Goal: a lattice parameter b of 6.738 Å for ZrTiSi2 (Pmn2_1), within 0.007 Å, set by pressure. All runs are PET-OMat-S calculations in UPET 0.3.1. Permitted settings for the runs are 0, 2.5, 5 and 7.5 GPa. Intermediate values are not available.

The search begins at 7.5 GPa, with a result of 6.651 Å. The value is too low. Since pressure usually shortens the lattice parameters, the next run uses 5 GPa, which gives 6.692 Å.

A linear estimate from the last two runs puts the target at about 2.2 GPa. The run at 2.5 GPa, the closest setting, gives 6.736 Å. The target is met within the tolerance, which ends the search.